This section searches 13 crystals of 5 elements for a crystal with a band gap of 1.241 eV, to within 0.100 eV. Each candidate in turn is calculated in ABINIT 10.8.3 with PBEsol.

Values of the formation energy, known from earlier calculations, are available for all candidates and are gathered below.

\begin{tabular}{lr}
\hline
candidate & formation energy (eV/atom) \\
\hline
SrCaGaSbO6 (I-4) & -2.28 \\
KCaNbPbO6 (F-43m) & -2.07 \\
BaSrNbBiO6 (I-4) & -2.52 \\
BaSrZrTiO6 (Pmm2) & -3.28 \\
TiNbVMoSi4 (Pmm2) & -0.40 \\
Li2H4BrClO2 (P2\_1/m) & -1.40 \\
TiPd2PtSi3Ge (Pm) & -0.54 \\
Y3ScGa4In4N12 (P3m1) & -0.59 \\
Zn2Hg2TeSe2S (P3m1) & -0.35 \\
ZnCuAgSnSe4 (P1) & -0.33 \\
BaSrZrTiO6 (P4\_2/m) & -3.30 \\
Ga2In2SbAs2P (Pm) & -0.19 \\
Ga6In2BiAs6P (Imm2) & -0.20 \\
\hline
\end{tabular}

For crystals of 5 elements, earlier results link a higher formation energy to a smaller band gap in most cases. The choice of the next candidate follows this rule.

We begin with Li2H4BrClO2, which gives 4.988 eV.

Since the value exceeds the target, the search moves to Ga2In2SbAs2P, whose formation energy of -0.19 eV/atom is higher. Its result is 0.000 eV.

The linear estimate from the last two results is a formation energy of about -0.49 eV/atom. Closest to this among those left is TiPd2PtSi3Ge at -0.54 eV/atom, giving 0.000 eV.

With the last value too low, Y3ScGa4In4N12 is taken next, as its formation energy (-0.59 eV/atom) is lower. The calculation yields 1.242 eV.

With this result inside the tolerance, the search among the crystals stops here.